For TiSi (Pnma), the biaxial strain in the (100) plane is sought at which a volume per atom of 15.02 Å³ is obtained, with a tolerance of 0.02 Å³. All runs were carried out with r2SCAN in the unnamed plane-wave code. Only the settings -0.8, 0, +0.8 and +1.6 % could be sampled in the runs.

The search is started at 0 %, which yields 14.74 Å³.

Because stretching a crystal usually gives it more volume, and the current value is too low, the search was moved to +1.6 %. There, 15.02 Å³ was obtained. This result meets the target within the tolerance. The search was accordingly concluded, two runs having been made in all.